Using PBE in VASP, we searched among 16 crystals of space group R3 for one whose band gap is 2.99 eV, allowing a deviation of 0.10 eV, and calculated the candidates one by one. The geometries entering these calculations come from an earlier relaxation with PBEsol. The following table lists the candidates together with their mean atomic mass, known in advance.

| candidate | mean atomic mass (u) |
|---|---|
| Zr3Si3N8 | 34 |
| Ru4Ge3Pb | 104 |
| ZnCdSi2O6 | 33 |
| TiRu2BiO6 | 55 |
| Li2VBiO6 | 37 |
| Si7Ge | 34 |
| ScCr2CuSe6 | 69 |
| ScGa2InO6 | 40 |
| Li2NbBiO6 | 41 |
| Cr2InCuSe6 | 76 |
| Ru4SiGe3 | 81 |
| Li2BiPO6 | 35 |
| CdPO3 | 38 |
| Ir3RuSn4 | 144 |
| ScGaIn2O6 | 44 |
| InNi2SbO6 | 45 |

Earlier results for crystals of space group R3 show that those with a higher mean atomic mass mostly have a smaller band gap, and this was used to guide the choice of candidates.

Our starting point was ScCr2CuSe6, for which the calculation gave 0.00 eV. This is too low, so we turned next to a crystal with a lower mean atomic mass, namely ZnCdSi2O6, whose mean atomic mass is 33 u. It gave 3.08 eV. The search therefore stopped with this crystal as the one being looked for.